The question was at which pressure the change in volume per atom of PtRu (WC type) reaches -0.62 %, to within 0.09 %. I've tried to answer it with r2SCAN calculations in VASP. I should mention that I'm limited to 2, 4, 6 and 8 GPa, and runs at any other setting aren't possible.

I started at 6 GPa, which gave -1.87 %. This falls short of the target. With only one point it is unclear in which direction to move, so the next run was at 2 GPa, which gave -0.65 %. That falls within the tolerance, so no further runs were needed.